At which biaxial strain in the (0001) plane does the phonon-limited hole mobility at 300 K of Zn2TeS (R3m) come to 175 cm²/(V s), within 1 cm²/(V s)? We answer this with PBEsol runs in Quantum ESPRESSO. For the mobility, the bands were fitted to HSE06 in VASP, and the electron–phonon couplings come from a GGA in Quantum ESPRESSO. The setup allows runs at 0, +0.75, +1.5 and +2.25 % and at no other settings.

The run at 0 % gives 183 cm²/(V s). The first run sits at an end of the available settings and comes out too high. That leaves settings on one side only. Next is +0.75 %, which gives 175 cm²/(V s). That is within the tolerance. The search takes two runs in total.